## Search over pressure for a target volume per atom in NiPtSi (half-Heusler)

Using UPET 0.3.1 with PET-OMat-S, we look for the pressure at which the volume per atom of NiPtSi (half-Heusler) comes to 13.7 Å³, to within 0.1 Å³. Runs are possible only at 0, 5, 10, 15 and 20 GPa.

A first calculation at 0 GPa returns 14.7 Å³. The value so far is too high. Since pressure lowers the volume per atom, the next run moves to 10 GPa, which gives 14.0 Å³. Following a straight line through the last two runs leads to about 14.3 GPa. At 15 GPa, nearest to that, the result is 13.7 Å³. The target of 13.7 Å³ is met within the tolerance, and the search is complete after three runs.